## A screen of crystals that contain zirconium for a given formation energy

The question here is which of the 16 crystals that contain zirconium comes to a formation energy of -0.25 eV/atom, to within 0.04 eV/atom. Calculations are done one candidate at a time, with PET-OMAD-S in UPET.

The table below lists the volume per atom of each candidate, taken from earlier calculations.

| candidate | structure | volume per atom (Å³) |
|---|---|---|
| Zr3Bi | P6_3/mmc | 22.2 |
| ZrHfTi2Nb2N6 | C2 | 10.5 |
| ZrHfSi4 | F222 | 16.0 |
| ZrHfCN | C2/m | 12.0 |
| Zr3Hf3SiN7 | I4mm | 11.2 |
| ZrS2 | P4_2/nmc | 20.1 |
| Zr3HfC3N | R3m | 12.4 |
| Zr2HfTiSi8 | Amm2 | 15.6 |
| ZrTiSi2 | P2_1/m | 16.0 |
| Zr2NbCN2 | P3m1 | 11.6 |
| ZrNb7N8 | Cmmm | 10.6 |
| Zr2VCN2 | I4mm | 11.1 |
| ZrSi2N4 | P2_1/m | 12.4 |
| ZrTiNb4N6 | C2 | 10.5 |
| ZrSiN2 | P4/mmm | 11.1 |
| ZrSi5N8 | I-4 | 10.6 |

Earlier work on crystals that contain zirconium suggests that their volumes per atom and formation energies mostly rise together, a larger volume per atom going with a higher formation energy. That guided the selection here.

The search begins with ZrNb7N8, whose formation energy comes out at -1.28 eV/atom. The value is below the target, so ZrS2 is chosen for its larger volume per atom of 20.1 Å³. Its result is -1.41 eV/atom. Contrary to the rule of thumb, ZrS2 ended up further from the target. Evidently volume per atom is not all that counts. The search goes on. With the result too low, the next choice is Zr3Bi, which has a larger volume per atom (22.2 Å³). The calculation gives -0.28 eV/atom. As this is close enough to the target of -0.25 eV/atom, no further crystals were examined.